Here the target is a transverse speed of sound of 1.834 km/s, within 0.060 km/s. There are 10 crystals that contain oxygen to choose from. We work through them one at a time with SevenNet-l3i5 in SevenNet.

For each candidate we already have the mean atomic mass:

```
candidate,mean atomic mass (u)
Mg4SiGe2SnO12 (P1),29
Y3GaO6 (R3),43
Ba3ZnP2O (P4/mmm),79
Ba2ZnWO6 (Fm-3m),62
MgZnSi2O6 (R3),24
LaYSi2O7 (C2/m),36
Cd4SiSnO8 (P2/m),52
ZrHf3O8 (P2_1),63
TiPbTeO2 (P4mm),83
SiGePb2O8 (I-4),54
```

Earlier work on crystals that contain oxygen helps here. In those crystals, the transverse speed of sound mostly falls as the mean atomic mass rises. So we pick candidates accordingly. First up is Y3GaO6, with a result of 3.261 km/s. That is too high. So we pick a crystal with a higher mean atomic mass: Ba3ZnP2O, whose mean atomic mass is 79 u. It gives 1.801 km/s. Ba3ZnP2O meets the target with 1.801 km/s. The search took two runs.